We ask at which strain along [100] under uniaxial stress the volume per atom of ZrTiNbN3 (Imm2) reaches 10.514 Å³, within 0.007 Å³. We answer this with PET-OMAD-S calculations in UPET 0.3.1. Calculations are available only at -2.25, -1.5, -0.75 and 0 %.

At 0 %, the first calculation yields 10.562 Å³. The result to date is too high. The next step follows from the fact that stretching a crystal usually gives it more volume. Setting -0.75 % gives 10.531 Å³.

A straight line through the last two runs reaches the target near -1.16 %. The nearest available setting is -1.5 %. It gives 10.498 Å³. The target of 10.514 Å³ lies between the results for -1.5 % and -0.75 %. These are neighbouring settings. Neither result lies within the tolerance. The closest is -1.5 %, with 10.498 Å³. Linear interpolation reaches the target at about -1.14 %.